### Finding the biaxial strain in the (001) plane that gives GeSnO4 (Cmmm) the wanted volume per atom

Using PET-OMat-S in UPET 0.3.1, we look for the biaxial strain in the (001) plane at which the volume per atom of GeSnO4 (Cmmm) equals 10.94 Å³ to within 0.03 Å³. Keep in mind that calculations are available only at -2, -1, 0, +1 and +2 %, so the answer has to be one of these settings.

At 0 %, the first calculation yields 11.17 Å³. So far the result is too high. Recall that stretching a crystal usually gives it more volume. Following that, we try -2 % next and obtain 10.88 Å³.

We now know the target lies between -2 % and 0 %. Trying -1 % in that interval, we find 11.02 Å³. No setting meets the tolerance. The target of 10.94 Å³ lies between the results for -2 % and -1 %, which are neighbouring settings, but neither result is close enough. The closer of the two is -2 %, with 10.88 Å³. A straight line between the two results reaches 10.94 Å³ at about -1.6 %.